Thickness of a hydrogen-capped film with (11-20) faces as a means of setting the band gap of SiC (wurtzite)

Calculations with PBE+D3, run in GPAW 26.7.0, are used to locate the thickness of a hydrogen-capped film with (11-20) faces at which the band gap of SiC (wurtzite) comes to 3.7 eV, with a tolerance of 0.1 eV. Relaxation of the crystal structures had been carried out with PBEsol before the present calculations. Calculations are available at 4.6, 6.2, 7.7 and 9.2 Å and at no other settings.

At 9.2 Å, the starting point, the result is 2.8 eV. Too low a value from the first run, made at the end of the available range, leaves only one direction open. The next run therefore uses 7.7 Å and gives 3.0 eV. The change was right in direction but too small. A run at 4.6 Å, further along, yields 3.7 eV. Here the result agrees with the target of 3.7 eV to within the tolerance, and the search closes after three runs.